Which of 9 films that contain germanium has an ionisation energy of 6.72 eV, give or take 0.10 eV? To answer this, we calculate the ionisation energy of one candidate after another, using AM05 in SIESTA 5.4.2. Before these calculations, all structures were relaxed with a different method, PBEsol. The table below lists the band gap of every candidate, taken from earlier calculations.

```
candidate        crystal structure                     film  band gap (eV)
SnGeSiC(11-20)                P3m1                    3.7 Å            0.8
Si3Ge2C(11-20)                P3m1                    3.6 Å            0.5
Si3Ge2(001)                   C2/m          5.3 Å, H-capped            2.3
ZrGeSO3(001)                     –   10 Å, S at the surface            1.1
Ge2SnSe3(11-20)               P3m1                    8.0 Å            0.8
ZrGeO4(001)                      –   10 Å, O at the surface            3.7
GeO2(110)                   rutile                    6.3 Å            1.8
ZrGeSeO3(001)                    –  10 Å, Se at the surface            0.3
Ge2PNO(010)                     Cc                   12.4 Å            1.4
```

Since earlier results for films that contain germanium show that those with a larger band gap mostly have a higher ionisation energy, we let the band gap guide our choice. The first candidate is Ge2SnSe3(11-20), and the calculation gives 4.70 eV. Since we are below the target, the next candidate should have a larger band gap. We choose GeO2(110), whose band gap is 1.8 eV, and get 7.88 eV. From the last two results, a linear estimate gives a band gap of roughly 1.4 eV. Among the candidates left, Ge2PNO(010) is nearest with 1.4 eV. The result is 5.50 eV. The results collected so far, read together with the rule behind the search, place the band gap of the wanted crystal between 1.4 eV and 1.8 eV. Since no candidate that remains untried has a band gap in that interval, the search stops here. The nearest value came from GeO2(110), which gave 7.88 eV.